# Worked exercise: searching crystals of space group C2/m for a given minimum direct gap

We are given 11 crystals of space group C2/m. We look for one whose minimum direct gap equals 1.5 eV to within 0.1 eV. Each candidate is calculated separately with vdW-DF-cx in SIESTA. The geometries used here come from an earlier relaxation with PBEsol. The following table lists the mean atomic mass of each candidate, which is known beforehand.

```
candidate   mean atomic mass (u)
AlInCu2O4                  41.61
ScIn2Cu3O6                 46.77
TiO2                       26.62
AlIn3Cu4O8                 47.10
Ag5BrCl4                   76.11
SiGeO4                     27.45
Al4GeO8                    23.73
LiNbO3                     29.57
ScInN2                     46.95
YSc2GaN4                   38.07
Sc2S3                      37.22
```

For crystals of space group C2/m, earlier results link the mean atomic mass to the minimum direct gap. A higher mean atomic mass mostly comes with a smaller minimum direct gap. The search follows this trend.

1. A first calculation for TiO2 yields a minimum direct gap of 3.0 eV.
2. We are above the target. We therefore move to a higher mean atomic mass. The candidate ScIn2Cu3O6 has 46.77 u and gives 1.2 eV.
3. A straight line through the last two results puts the target at a mean atomic mass of about 43.41 u. Of the remaining crystals, AlInCu2O4 comes nearest, with 41.61 u. It gives 1.2 eV.
4. The last result lies below the target. We pick Sc2S3, since its mean atomic mass of 37.22 u is lower. Its result is 1.4 eV.

This lies within the tolerance. The search therefore stops at this crystal.